**Determination of the biaxial strain in the (0001) plane required for a given density of ZrTiN2 (R-3m)**

The question is at which biaxial strain in the (0001) plane the density of ZrTiN2 (R-3m) reaches 6.81 g/cm³, within 0.01 g/cm³. It is answered by calculations with LDA in GPAW 26.7.0. At settings other than -1, 0, +1 and +2 %, no runs could be done.

Starting at 0 %, one obtains 6.74 g/cm³. The current result is too low, and stretching a crystal usually lowers its density. This fixes the side on which the next setting is chosen. At -1 % the calculation gives 6.81 g/cm³. This lies within the tolerance, and the search ends after two runs.